**The effective hole mass of crystals of four elements: locating a target value**

The task is to find, among 11 crystals of four elements, a crystal whose effective hole mass is 0.356 mₑ. A deviation of 0.060 mₑ is allowed. The calculations use r2SCAN in VASP, one crystal after another.

Each candidate's band gap is known from earlier calculations and is shown in the table.

```
candidate     structure  band gap (eV)
NaLi2LaSb2        P-3m1            0.6
Bi2Se2ICl        Pmn2_1            1.8
SrCaHf2O6          Amm2            4.4
Al5Ga3Sb4As4         Pm            0.4
AlCuSeS              Cc            1.9
Ba2YInSe5        Cmc2_1            1.6
Cs2TiI3Br3          R3m            1.2
AlCd2AgTe4           P1            0.6
KLaHf2O6          I-42m            4.6
LiBiTeO6           Imma            0.7
Sc3AlCd2O8         R-3m            3.1
```

What do earlier results tell us? For crystals of four elements, the effective hole mass is mostly larger when the band gap is larger. We pick candidates with this in mind. We start with Ba2YInSe5. The result is 0.567 mₑ. The value is above the target. The next candidate should have a smaller band gap. We take Cs2TiI3Br3, whose band gap is 1.2 eV. The result is 0.791 mₑ. The value for Cs2TiI3Br3 went away from the target. The band gap is clearly not the only factor. The search continues. We are too high. A crystal with a smaller band gap should help. Al5Ga3Sb4As4 has 0.4 eV and gives 0.177 mₑ. Too low. We move to a larger band gap and choose NaLi2LaSb2 (0.6 eV). This gives 0.332 mₑ. This crystal is the one we were looking for.